The strain normal to the plane of Cu2O (Pn-3m) depends on the biaxial strain in the (001) plane. Target: -3.4 %, tolerance 0.3 %. Each run is a rigid-ion Morse calculation in LAMMPS. We can run at -1.5, -0.75, +0.75 and +1.5 % and at no other setting.

Run 1 at +0.75 % gives -1.6 %. It is known that a crystal that is stretched in a plane usually gets thinner across it. The value is too high, so +1.5 % is the next setting. It gives -3.3 %. The result is close enough to -3.4 %. The search ends here, after two runs.